What biaxial strain in the (001) plane brings the volume per atom of Rb4Ni3Pd3S8 (C2) to 25.103 Å³, within 0.050 Å³? This was settled by calculations with PBE, using the unnamed plane-wave code. The settings at which runs are possible are limited to -1, 0, +1 and +2 %.

A value of 24.769 Å³ was obtained from the first run, at 0 %.

It is known that stretching a crystal usually gives it more volume. With the current value too low, the search was therefore moved to +1 %, where 25.086 Å³ was found.

This lies within the tolerance, and the search was stopped after two runs.